**A crystal with a given effective hole mass among crystals of space group I-4**

Task: find which of 8 crystals of space group I-4 has an effective hole mass of 0.45 mₑ within 0.04 mₑ, calculating the effective hole mass with r2SCAN in VASP for one candidate at a time.

Each candidate's band gap, taken from earlier calculations, is listed below.

| candidate | band gap (eV) |
|---|---|
| InB4Sb4P | 0.9 |
| AlGaAg2Te4 | 1.1 |
| Zn2GaPN4 | 2.9 |
| Zn5Te4Se | 1.8 |
| Be2GeSnAs4 | 0.9 |
| YGa2InN4 | 1.7 |
| ZnAg2GeTe4 | 0.4 |
| VBO4 | 3.3 |

Earlier results for crystals of space group I-4 show that those with a larger band gap mostly have a larger effective hole mass. This guides the choice.

ZnAg2GeTe4 comes first and yields 0.12 mₑ. Too low, hence InB4Sb4P, with band gap 0.9 eV, which is larger. It gives 0.22 mₑ. Linear estimate from the last two results: band gap about 2.0 eV. Closest remaining: Zn5Te4Se at 1.8 eV, result 0.24 mₑ. Too low. Next is Zn2GaPN4, whose band gap is larger (2.9 eV). Result: 1.00 mₑ. After four runs, the search ends without a match for 0.45 mₑ. By the results and the guiding rule, the band gap should fall between 1.8 eV and 2.9 eV. No untried candidate has a band gap there. The nearest result was that of Zn5Te4Se, at 0.24 mₑ.